For In3SbAsP (Cm), we search for the biaxial strain in the (100) plane that gives a mean nearest-neighbour distance of 2.618 Å within 0.002 Å, calculating each setting with PBEsol in GPAW 26.7.0. Keep in mind that calculations are available only at -1.2, 0, +1.2 and +2.4 %, so the answer has to be one of these settings.

The calculation at 0 % comes out at 2.605 Å. So far the result is too low. Recall that stretching a crystal usually moves its atoms apart. Following that, we try +2.4 % next and obtain 2.629 Å. Drawing a straight line through the last two results, we expect the target at about +1.3 %. The nearest setting we can use is +1.2 %, and it gives 2.617 Å. The target is met within the tolerance, and the search is complete.